Question: at which shear strain between [110] and [001] does the mean nearest-neighbour distance of GaP (zinc blende) reach 2.344 Å, within 0.001 Å? I answer it with PBEsol+D3(BJ) calculations in GPAW 26.7.0. I can only run the calculations at 0, +1.5, +3 and +4.5 %.

At 0 % the first run gives 2.356 Å. Result of the first run too high, and that run used the extreme setting at its end of the range. So I can only move one way. +1.5 % gives 2.350 Å. The linear estimate from the last two runs is about +3.0 %. Nearest setting available: +3 %. Result: 2.344 Å. Close enough to 2.344 Å. I stop the search after three runs.